## Selecting among crystals of space group R3c by mean nearest-neighbour distance

Among 9 crystals of space group R3c, one with a mean nearest-neighbour distance of 1.9655 Å is wanted, to within 0.0100 Å. The mean nearest-neighbour distance is obtained for each candidate in turn with r2SCAN+D3(BJ), using the unnamed plane-wave code.

For every candidate, the mean atomic mass is known in advance:

```
candidate  mean atomic mass (u)
AlBiO3                     56.8
GaInS3                     56.1
MgTiO3                     24.0
ScAlO3                     24.0
LiTaO3                     47.2
CaTiO3                     27.2
InBiO3                     74.4
SrTiO3                     36.7
CdTiO3                     41.7
```

Previous work on crystals of space group R3c shows that a higher mean atomic mass usually goes with a larger mean nearest-neighbour distance. Within crystals of space group R3c, this serves as a guide when choosing which candidate to calculate.

1. For GaInS3, the first candidate, the mean nearest-neighbour distance comes out at 2.4074 Å.
2. The result is above the target, which points to a crystal with a lower mean atomic mass. MgTiO3, whose mean atomic mass is 24.0 u, gives 1.8850 Å.
3. A straight line through the last two results puts the target at a mean atomic mass of about 28.9 u. Of the candidates left, CaTiO3 comes closest (27.2 u), and it gives 1.9693 Å.

This is the crystal sought, as its value is close enough to 1.9655 Å.